We search 13 crystals that contain arsenic for a minimum direct gap of 3.83 eV within 0.08 eV, calculating each candidate separately with LDA in SIESTA. The calculations start from structures already relaxed with r2SCAN.

Each candidate comes with a known mean atomic mass, listed below.

```
candidate,structure,mean atomic mass (u)
AlIn2AsP2,P3m1,66
Ga5As4P,R3m,68
AlGa4As5,Imm2,68
Al5SbAs4,Imm2,56
CsRbAgAsCl6,F-43m,61
GaB2As3,P3m1,53
Al5In3As8,P3m1,67
In4AsP3,P-43m,78
Al4Ga2Sb5As,Cm,78
Al2InBAs4,Cm,60
Al2Ga3Sb4As,Imm2,83
KNa2AsO4,I-42m,28
Al3In2As2P3,R3m,55
```

The search draws on a trend from earlier results: crystals that contain arsenic with a higher mean atomic mass mostly have a smaller minimum direct gap.

For Al5SbAs4, the first candidate, the calculation yields 0.90 eV.

Too low, so we choose KNa2AsO4, whose mean atomic mass is lower at 28 u. Its result is 3.81 eV.

With 3.81 eV, KNa2AsO4 meets the target of 3.83 eV. The search takes two runs.